Searching among crystals that contain gallium for a given formation energy

Among 10 crystals that contain gallium, we look for one whose formation energy is -1.8297 eV/atom, to within 0.0900 eV/atom. Each candidate is calculated in turn with PBEsol, using the unnamed code.

The following table gives, for each candidate, the mean nearest-neighbour distance obtained in earlier calculations.

```
candidate              mean nearest-neighbour distance (Å)
GaPd5P (P4/mmm)                                     2.4933
Ga2O3 (P6_3/mmc)                                    1.9462
Ga3InSb2AsP (Cm)                                    2.4840
TaGaO4 (C2/m)                                       1.8899
GaB2Sb3 (P3m1)                                      2.3230
Al5Ga3As4P4 (Cm)                                    2.3615
La2ScGaO6 (P2_1/c)                                  2.0809
Ga3In5Ni4 (P-43m)                                   2.5582
Al3GaIn5Sb3As6 (P31m)                               2.5726
AlGaAsN (Pmm2)                                      2.0912
```

For crystals that contain gallium, previous results indicate that the mean nearest-neighbour distance and the formation energy tend to rise together, those with a larger mean nearest-neighbour distance mostly having a higher formation energy. We use this to pick candidates.

First we calculate GaB2Sb3, which gives 0.3495 eV/atom. The result lies above the target. We therefore turn to a crystal with a smaller mean nearest-neighbour distance, namely Ga2O3 (1.9462 Å), and obtain -1.8649 eV/atom. Since the result is within the tolerance, the search has found its crystal.